### Screening of crystals that contain vanadium for a target maximum zone-centre phonon frequency without LO shift

Which of 14 crystals that contain vanadium has a maximum zone-centre phonon frequency without LO shift of 673.2 cm⁻¹, to within 20.0 cm⁻¹, is determined by calculating one candidate after another with PBEsol in Quantum ESPRESSO. The following table gives the known mean atomic mass of each candidate.

| candidate | structure | mean atomic mass (u) |
|---|---|---|
| Ta2VN3 | P-6m2 | 76 |
| YVS4 | I4_1/amd | 45 |
| V2FeRu | P4/mmm | 65 |
| VGa2 | P6/mmm | 63 |
| V3Ge | Pm-3n | 56 |
| NbV | CsCl type | 72 |
| VCu3S4 | P-43m | 46 |
| V3Au | Pm-3n | 87 |
| ZrV2 | cubic Laves | 64 |
| Li2VCuS4 | P-42m | 32 |
| V3W | Fm-3m | 84 |
| Li2VSbO6 | R-3 | 28 |
| TaV2 | cubic Laves | 94 |
| Cs2SrV4O12 | P4/mmm | 39 |

For crystals that contain vanadium, a higher mean atomic mass has been found in earlier results to go mostly with a lower maximum zone-centre phonon frequency without LO shift, and the selection was guided accordingly.

The calculation for V3W, chosen as the first candidate, gives 287.9 cm⁻¹.

A crystal with a lower mean atomic mass is required because the result lies below the target. VCu3S4, with a mean atomic mass of 46 u, is calculated next and gives 450.4 cm⁻¹.

With the result below the target, Li2VSbO6 is selected next for its lower mean atomic mass of 28 u. This yields 796.9 cm⁻¹.

The straight line through the latest two results reaches the target near a mean atomic mass of 34 u. Li2VCuS4, whose mean atomic mass of 32 u is the closest of the remaining candidates, is calculated next and gives 499.2 cm⁻¹.

A mean atomic mass between 28 u and 32 u is indicated by the search rule together with the results obtained so far. Since no untried candidate has a mean atomic mass within these bounds, no further calculations were carried out. The closest result, 796.9 cm⁻¹, was obtained for Li2VSbO6.